## Matching a target ionisation energy within sheets that contain bromine

This entry records a search among 9 sheets that contain bromine for an ionisation energy of 5.76 eV, within 0.03 eV. I run rev-vdW-DF2 in VASP for one candidate at a time. From earlier calculations I already have the band gap for every candidate, listed below.

```
candidate,form,band gap (eV)
La2GeBr2,single layer,0.44
CrFeBr6,single layer,0.18
Cu2ReBr6,single layer,0.34
CrBr3,2 layers,1.42
AlTlBr4,single layer,2.66
MnZnBr4,single layer,1.36
YBrO,single layer,4.60
Al2InTlBr8,2 layers,2.29
CdNi2Br6,2 layers,0.75
```

Among sheets that contain bromine, a larger band gap has mostly gone with a higher ionisation energy in earlier results, so I let that guide which candidate to try.

My first calculation is for Al2InTlBr8. The result is 6.37 eV. To bring the value down I go to a smaller band gap: CdNi2Br6 at 0.75 eV gives 6.29 eV. That is too high, so I take a crystal with a smaller band gap: Cu2ReBr6, with 0.34 eV. It gives 5.76 eV. Cu2ReBr6 meets the target with 5.76 eV, after three runs.